Search for a chosen band gap among crystals that contain indium

The search looks among 9 crystals that contain indium for one with a band gap of 0.9 eV, within 0.1 eV. Each candidate is calculated in turn with LDA in Quantum ESPRESSO 7.5. Structure relaxation was done earlier, with r2SCAN.

The table lists the candidates with their known mean atomic mass.

| candidate | mean atomic mass (u) |
|---|---|
| Li2InCu (F-43m) | 48 |
| In2O3 (R-3c) | 56 |
| LiInSi2O6 (C2/c) | 27 |
| AlIn5Sb6 (P3m1) | 111 |
| MnIn2 (P4/mmm) | 95 |
| InFeO3 (R3c) | 44 |
| Nb6InSn (Pm-3) | 99 |
| YInN2 (I4_1/amd) | 58 |
| ScInN2 (Pmc2_1) | 47 |

The search was guided by earlier results for crystals that contain indium. In these, the band gap is mostly smaller where the mean atomic mass is higher.

The search starts with Nb6InSn. The result is 0.0 eV. The result is too low. The next crystal, YInN2, has a lower mean atomic mass of 58 u. It yields 1.2 eV. This exceeds the target. MnIn2 is chosen next, since its mean atomic mass of 95 u is higher. The result is 0.0 eV. Of the values computed in three runs, the one for YInN2 (1.2 eV) came closest. By those results and the search rule, the wanted crystal should have a mean atomic mass between 58 u and 95 u. No untried candidate falls there, so the search ends without a result.